**Identification of a crystal with a specified band gap among crystals that contain indium**

It is asked which of 9 crystals that contain indium has a band gap of 0.59 eV, within 0.05 eV. The band gap is calculated with HSEsol in VASP 6.6.1 for one candidate at a time. The structures used here had previously been relaxed with PBE. Values of the mean atomic mass, known beforehand for every candidate, are collected in the following table.

```
candidate,structure,mean atomic mass (u)
AlGaIn4As6,Cm,83.79
AlIn2SbP2,P3m1,73.39
GaInP2,P3m1,61.62
In2SbAs,R3m,106.58
Al2InSb2N,I-4m2,71.05
Ga3InAs4,P-43m,77.96
ScInN2,P3m1,46.95
InAuSb2,R3m,138.83
AlGaInAs3,Imm2,72.72
```

For crystals that contain indium, a higher mean atomic mass has mostly been found to go with a smaller band gap in earlier results, and the choice of the next candidate is guided accordingly. For the first candidate, GaInP2, the calculation gives 1.24 eV. This result is too high, so a crystal with a higher mean atomic mass is taken next: AlGaIn4As6, with a mean atomic mass of 83.79 u. It gives 0.44 eV. If the last two results are joined by a straight line, the target corresponds to a mean atomic mass of about 79.63 u. Among the remaining crystals, Ga3InAs4, at 77.96 u, lies nearest. It yields 0.56 eV. The result lies within the tolerance of the target, so this is the crystal that was looked for, and the search is concluded after three runs.